# Screening of crystals that contain silicon by minimum direct gap

A search was made among 9 crystals that contain silicon for a minimum direct gap of 5.36 eV, within 0.20 eV, with each candidate calculated in turn using LAK in VASP. The atomic positions and cell shapes were taken from an earlier relaxation with LDA.

For all candidates, the mean atomic mass was available beforehand. The values are listed below.

```
candidate   structure  mean atomic mass (u)
HfSiGeSnO8        P-1                  43.8
ZrSiC2             Cm                  35.8
Si4SnC5           R3m                  29.1
TaAlSi2O8       I-4m2                  32.7
Si3GeO8            C2                  23.7
HfSiGePbO8        P-1                  51.2
HfSiC2             Cm                  57.6
Si5GeN8            Pm                  23.2
CaCdSi2O6        C2/c                  30.5
```

For crystals that contain silicon, previous results indicated that the mean atomic mass and the minimum direct gap mostly moved in opposite directions, those with a higher mean atomic mass having a smaller minimum direct gap. This informed the selection. The first calculation, for HfSiC2, yielded 1.28 eV. As the value fell short of the target, the next candidate was CaCdSi2O6, whose mean atomic mass was lower at 30.5 u. The result was 4.90 eV. A linear estimate based on the last two results gave a mean atomic mass of about 27.1 u. The candidate Si4SnC5, with 29.1 u, was closest and resulted in 3.41 eV. Contrary to the rule of thumb, the calculation for Si4SnC5 led away from the target. The mean atomic mass was therefore not a complete guide. To raise the result, a candidate with a lower mean atomic mass was selected, namely Si5GeN8 (23.2 u). It gave 5.30 eV. The value agreed with the target of 5.36 eV, so this crystal was taken as the one sought.